This search looks for the share of N replaced by O that brings the distance to the site's neighbours of TaNb2N3 (P-6m2) to 2.2390 Å (tolerance 0.0040 Å). Calculations use r2SCAN in the unnamed plane-wave code. The available settings are limited to 0, 3.7, 8.33 and 16.67 %, and the answer must be sought among these.

First run at 8.33 %: 2.2516 Å. Too high so far. To see which direction helps, a second run at 3.7 %: 2.2510 Å. Good direction, too small a step. Going further to 0 % gives 2.2287 Å. So the available settings skip over the target: 0 % and 3.7 % are adjacent, their results straddle 2.2390 Å, and both are outside the tolerance. Closest is 0 % at 2.2287 Å. Linear interpolation between them suggests about 1.7 %.